**Search among single layers by electron affinity**

Which of 8 single layers has an electron affinity of 4.31 eV, within 0.07 eV? The electron affinity is calculated for one candidate at a time with vdW-DF-cx in SIESTA. Before these calculations, all structures had been relaxed with PBE+D3(BJ). For each candidate, earlier calculations provide the band gap:

```
candidate  band gap (eV)
Ti2Sn3S10           0.86
SnS2                1.51
WS2                 1.97
MnBi2Te4            0.79
In2SeS              1.80
WMoS4               1.84
Bi2Te3              1.15
Hf2TiSnS8           0.59
```

Guiding the choice is a trend seen in earlier results for single layers: a larger band gap mostly goes with a smaller electron affinity.

First comes WMoS4, whose electron affinity comes out as 4.16 eV.

Too low. Moving to a smaller band gap, the next choice is In2SeS (1.80 eV), which yields 4.31 eV.

This is the crystal that was looked for, and the search ends here.